# Effective electron mass among sheets that contain antimony

We look for a crystal with an effective electron mass of 0.21 mₑ, allowing 0.03 mₑ. There are 8 candidates, all sheets that contain antimony. The calculations use rVV10 in the unnamed code, one candidate at a time.

The band gap of every candidate is known from earlier calculations. Here they are.

| candidate | form | band gap (eV) |
|---|---|---|
| ScSbTe2Se | single layer | 0.896 |
| BiSbTeSe2 | 2 layers | 0.484 |
| Sb6Te4Se4S | 2 layers | 0.357 |
| MnSb2F12 | single layer | 1.303 |
| Bi3SbTe6 | 3 layers | 0.376 |
| Bi3SbTe5Se | 2 layers | 0.422 |
| ScGe2SbS5 | single layer | 0.954 |
| InSbS | 2 layers | 1.278 |

Earlier results for sheets that contain antimony help here. In these, the effective electron mass is mostly larger when the band gap is larger.

We begin with Bi3SbTe6 and get 0.08 mₑ. The result is below the target. We pick a crystal with a larger band gap. This is Bi3SbTe5Se, at 0.422 eV. It gives 0.08 mₑ. The value is too low. A larger band gap should help, so we try BiSbTeSe2 (0.484 eV). It gives 0.09 mₑ. The last two results give a straight line. The target lies at a band gap of about 1.228 eV. Of the candidates left, InSbS is closest (1.278 eV). It gives 0.20 mₑ. This is the crystal we were looking for.